We seek the biaxial strain in the (0001) plane at which Li2TaNbO6 (R3) has a density of 5.86 g/cm³. A deviation of 0.02 g/cm³ is accepted. The density is calculated with PBE, using VASP. Runs are possible at -2, -1, 0, +1 and +2 %, and at no other setting.

A first calculation at -2 % yields 6.04 g/cm³. So far the result is too high. It is known that stretching a crystal usually lowers its density. The search therefore moves to 0 %. The value there is 5.87 g/cm³. The result is close enough to 5.86 g/cm³. The search is complete after two runs.